Progress on finding the biaxial strain in the (0001) plane that gives SiC (P6_3mc) the wanted mean nearest-neighbour distance

Using PBE in VASP, we searched for the biaxial strain in the (0001) plane that brings the mean nearest-neighbour distance of SiC (P6_3mc) to 1.9054 Å, with a tolerance of 0.0007 Å. The set of settings we were able to run comprises -1, 0, +1 and +2 % and nothing else.

Our starting point was -1 %, where the calculation gave 1.8800 Å. The value obtained so far was too low, and since stretching a crystal usually moves its atoms apart, the search moved to 0 %, which gave 1.8943 Å. A linear estimate from the latest two points places the target at roughly +0.8 %, and the run at the nearest setting, +1 %, returned 1.9037 Å. That step was in the right direction but fell short, and going on to +2 % gave 1.9054 Å. The result matches the target of 1.9054 Å within the tolerance, and with four runs made the search was finished.